We want to know the biaxial strain in the (001) plane at which Mg2Zn3O5 (Imm2) has an in-plane stress of 0.417 GPa, to within 0.100 GPa. The runs below were done with PBEsol in VASP. Results can be looked up for the settings -1, -0.5, +0.5 and +1 %, but not for any intermediate setting.

A first calculation at +1 % yields 0.913 GPa.

Given that the value is too high and that more stretching needs more tensile stress, the appropriate next setting is +0.5 %. It yields 0.470 GPa. With this result the target of 0.417 GPa is met, and the search ends.